The aim is a mean nearest-neighbour distance of 2.48 Å for AlGa3In2As6 (Cm), within 0.01 Å, and the setting to vary is the share of Ga replaced by B. Each run is a PBEsol calculation in VASP. I can only run the calculation at 0, 33.3, 66.7 and 100 %, so I will restrict the search to these settings.

To start, I take 33.3 % and get 2.36 Å.

That is too low, and a single run does not tell me which way to go, so I try 66.7 % next. This gives 2.24 Å.

Since the last step took me further from the target, I go to 0 % on the other side. There I get 2.48 Å.

That is within the tolerance, so I stop here.

The table below lists all the runs I have just described, in the order in which I made them.

| share replaced (%) | mean nearest-neighbour distance (Å) |
|---|---|
| 33.3 | 2.36 |
| 66.7 | 2.24 |
| 0 | 2.48 |